The task is to find the strain along [110] under uniaxial stress at which LaGa3Cu (I4mm) has a density of 6.965 g/cm³. A deviation of 0.007 g/cm³ is allowed. Each run uses MACE-MPA-0 in MACE. The runs are limited to -1, 0, +1 and +2 %.

The first run is at 0 %. It gives 6.977 g/cm³.

The last result was too high. The next step follows from the fact that stretching a crystal usually lowers its density. We therefore try +1 %. The run gives 6.944 g/cm³. The settings 0 % and +1 % are neighbours. The target of 6.965 g/cm³ lies between their results. Neither result is within the tolerance. The closer one is 0 %, with 6.977 g/cm³. A straight line between the two results reaches 6.965 g/cm³ at about +0.4 %.